**Matching a required effective electron mass within a set of crystals that contain carbon**

We now seek, among 14 crystals that contain carbon, a crystal with an effective electron mass of 0.31 mₑ, allowing 0.07 mₑ. The effective electron mass is obtained with mBJ in VASP for one candidate after another. All crystal structures were first relaxed with a different method, namely r2SCAN, and then used in these calculations.

For each candidate, the band gap is already known from previous calculations, and the table below gathers them.

| candidate | structure | band gap (eV) |
|---|---|---|
| Si7PbC8 | F-43m | 2.2 |
| Si2SnCO8 | Imm2 | 4.0 |
| SnC3O8 | C2 | 4.8 |
| Li4GeCO6 | C2 | 6.7 |
| CaCd3C4O12 | P-1 | 5.9 |
| CdSe3C | R-3c | 1.0 |
| ZnSe3C | R-3c | 0.7 |
| CaMnC2O6 | R-3 | 4.4 |
| CdCS3 | R-3c | 1.6 |
| NaLiB2C2 | P-6m2 | 2.0 |
| Lu2H2C | I-4m2 | 1.4 |
| RbAlC2O6 | R-3 | 7.0 |
| Si4SnC5 | R3m | 1.6 |
| Si22SnC | P1 | 1.0 |

The choice is guided by what earlier results show for crystals that contain carbon: a larger band gap usually comes with a larger effective electron mass. Starting with Li4GeCO6, we find an effective electron mass of 2.28 mₑ. To bring the value down, we move to a smaller band gap and take ZnSe3C, at 0.7 eV. The calculation gives 0.38 mₑ. Its result lies within the tolerance of the target, so this is the crystal sought, found after two runs.